The task is to find the strain along [001] under uniaxial stress at which BaNaTiBiO6 (F-43m) has a uniaxial stress of 4.42 GPa, within 0.50 GPa. The calculations use PET-OMAD-S in UPET. Runs are possible only at -2, -1, +1 and +2 %.

At -1 %, the first calculation gives -2.54 GPa.

So far the value is too low. It is known that more stretching needs more tensile stress. This points to +2 % as the next setting. The result is 4.34 GPa.

This matches the target of 4.42 GPa within the tolerance. The search stops here.